Searching films that contain oxygen for a wanted ionisation energy

We looked for a crystal among 12 films that contain oxygen whose ionisation energy is 9.494 eV, within 0.200 eV, calculating one candidate at a time using HSE06@PBE in GPAW 26.7.0. The geometries used here come from an earlier relaxation with PBEsol, not with the method that produced the tabulated values. The table lists the band gap of the candidates, as obtained in earlier calculations.

| candidate | crystal structure | film | band gap (eV) |
|---|---|---|---|
| In2Ge2O7(110) | C2/m | 5.2 Å | 3.4 |
| ZrSi3O8(100) | Cmmm | 9.1 Å | 3.9 |
| AlBiO3(11-20) | R3c | 5.4 Å | 3.8 |
| Ta2ZnO6(001) | C2 | 17.5 Å | 5.6 |
| LiGaO2(11-20) | R-3m | 4.4 Å | 3.6 |
| GaPO4(100) | I-4 | 4.9 Å | 4.9 |
| SiO2(0001) | P3_221 | 9.1 Å | 5.6 |
| BaO(001) | rock salt | 11.2 Å | 3.3 |
| GaInO3(0001) | R-3 | 9.4 Å | 3.5 |
| GeO2(110) | C222_1 | 4.4 Å | 5.3 |
| TaNbO5(010) | P2_1/m | 7.7 Å | 4.3 |
| Li2O(111) | – | 13 Å, Li at the surface | 4.3 |

The choice is guided by earlier results for films that contain oxygen. In these, crystals with a larger band gap mostly also have a higher ionisation energy.

Starting with TaNbO5(010), the calculated ionisation energy is 7.689 eV. Below the target, so the search turns to a larger band gap. For GeO2(110), with a band gap of 5.3 eV, the result is 9.658 eV. So this is the crystal we were after, and no further candidates need checking.